The task is to find the biaxial strain in the (001) plane at which NbTl6AsSe8 (P-43m) has a minimum direct gap of 1.01 eV, within 0.02 eV. I use PBE calculations in VASP 6.6.1 for it. The available runs cover -3, -2, -1 and 0 %, with nothing in between.

I start at -2 % and get 0.95 eV. The value lies below the target. To find the direction, I add a run at 0 %, which gives 1.16 eV. A straight line through the last two runs reaches the target at about -1.4 %. The nearest setting available is -1 %, and it gives 1.05 eV. Although 1.01 eV falls between the results for the neighbouring settings -2 % and -1 %, neither of them comes within the tolerance, so the search ends without a match. Of the two, -1 % comes closest with 1.05 eV, and interpolating linearly between them puts the target near -1.4 %.